## Finding the strain along [111] under uniaxial stress at which AlSb (zinc blende) reaches a target volume per atom

At which strain along [111] under uniaxial stress does the volume per atom of AlSb (zinc blende) reach 29.250 Å³, within 0.020 Å³? This question is answered by calculations with PET-MAD-S 1.6 in UPET. Each run must use one of the following settings: -3, -2, -1 and 0 %.

Starting at 0 %, the value comes out as 29.557 Å³.

It is known that stretching a crystal usually gives it more volume. With the present value too high, the search therefore continues with -2 %, and the result is 29.246 Å³.

This result lies within the tolerance of the target, and the search ends here.

Exactly 29.250 Å³ would be expected at about -1.97 %, by interpolation between the runs.